# Control of density in SiC (R3m) by biaxial strain in the (0001) plane

Problem: determine the biaxial strain in the (0001) plane that gives SiC (R3m) a density of 3.291 g/cm³ ± 0.010 g/cm³. Method: MACE-MPA-0, as run in MACE 0.3.16. For this question, the available settings are -2.4, -1.2, 0, +1.2 and +2.4 % only.

We begin at 0 %, which yields 3.152 g/cm³.

The value so far is too low. Since stretching a crystal usually lowers its density, the next setting is -1.2 %, which gives 3.220 g/cm³.

A linear estimate gives about -2.5 %. The next run uses the nearest available setting, -2.4 %, and yields 3.290 g/cm³.

This agrees with the target of 3.291 g/cm³ to within the tolerance, which ends the search after three runs.